Finding a given mean nearest-neighbour distance among crystals that contain gallium

This entry searches 13 crystals that contain gallium for one whose mean nearest-neighbour distance is 2.0525 Å to within 0.0300 Å. Candidates are calculated one after another with PET-MAD-S 1.6, using UPET 0.3.1. The following table lists the candidates with the mean atomic mass of each, taken as known.

| candidate | structure | mean atomic mass (u) |
|---|---|---|
| Al3Ga3Au2Ir2 | Pm | 106.8 |
| GaSb | Cmcm | 95.7 |
| Y3GaP4 | Pm-3m | 57.5 |
| Al6GaSbAs6 | Cm | 57.4 |
| LaYGa4Pt4 | P4mm | 128.7 |
| GaIn3AsP3 | Pm | 72.8 |
| NaGaO2 | P6_3/mmc | 31.2 |
| GaCd2AgS4 | Pmn2_1 | 66.3 |
| YAlGa2N4 | P3m1 | 38.9 |
| Al5Ga3As8 | P1 | 59.0 |
| Zn6GaBi | R-3m | 83.9 |
| Ga3InSb2N2 | R3m | 74.4 |
| ZnGaAgSe3 | Cm | 80.0 |

Within crystals that contain gallium, previous results suggest that a higher mean atomic mass usually comes with a larger mean nearest-neighbour distance, so the mean atomic mass serves as a guide.

The calculation for Al5Ga3As8, the first candidate, yields a mean nearest-neighbour distance of 2.4562 Å. That is too high, so a crystal with a lower mean atomic mass is chosen next: NaGaO2, whose mean atomic mass is 31.2 u. It gives 2.0349 Å. The result lies within the allowed deviation from the target, and this crystal ends the search.